**CdSnP2 (R3m): finding the strain along [1-100] under uniaxial stress that gives a wanted volume per atom**

This entry tracks a search for the strain along [1-100] under uniaxial stress that brings the volume per atom of CdSnP2 (R3m) to 24.655 Å³, within 0.008 Å³, using LDA calculations in CP2K 2026.2. Bear in mind that we can only look at -2.4, -1.6, -0.8 and 0 %, since those are the settings for which runs can be done here.

At -2.4 %, the starting point, the result is 24.494 Å³. The value so far is too low. Since stretching a crystal usually gives it more volume, the next setting to try is -0.8 %, which gives 24.605 Å³. From the last two runs, a linear estimate places the target at about -0.08 %. At 0 %, the closest available setting, the result is 24.656 Å³. That meets the target within the tolerance, which ends the search after three runs.